Among 10 crystals of three elements, one with a Young's modulus of 174.3 GPa, within 9.0 GPa, is wanted. Calculations with MACE-MPA-0 in MACE treat one candidate at a time.

For each candidate, the volume per atom is already known from previous calculations. The table below shows these values.

```
candidate              volume per atom (Å³)
ZrTaN2 (P-6m2)                       11.362
Co7SiGe (P3m1)                       11.136
VRuSi (half-Heusler)                 15.913
TiSiO4 (P-42_1m)                      9.211
Al5CuO8 (Pmna)                        9.538
Ti4AlN5 (C2/m)                        9.409
TaMoN2 (P-6)                         10.935
CrFeNi2 (P4mm)                       11.276
GaIn3Pt2 (P-4m2)                     21.653
ScNiAs (half-Heusler)                16.426
```

Among crystals of three elements, a larger volume per atom has in earlier results mostly gone together with a lower Young's modulus. The search draws on this tendency.

For TiSiO4, the first candidate, the calculation yields 378.4 GPa. The result exceeds the target. We therefore turn to ScNiAs, whose volume per atom of 16.426 Å³ is larger. Its value is 174.9 GPa. The tolerance is satisfied. The search ends with this crystal.